Using strain along [1-100] under uniaxial stress to adjust the minimum direct gap of AlGa5As5P (P3m1)

The goal is a minimum direct gap of 1.168 eV for AlGa5As5P (P3m1), with a tolerance of 0.006 eV. We vary the strain along [1-100] under uniaxial stress and calculate each case with HSE06@PBE in GPAW. These results rest on structures relaxed with PBE, which is another method than the one used here. The available settings are limited to 0, +0.5, +1 and +1.5 %. Other settings cannot be computed.

We start at 0 %. The result is 1.210 eV. The first setting tried was the outermost one available. The value it produced was too high. Only one direction is left open. The next run uses +0.5 % and returns 1.169 eV. That value is near enough to the target, so we stop after two runs.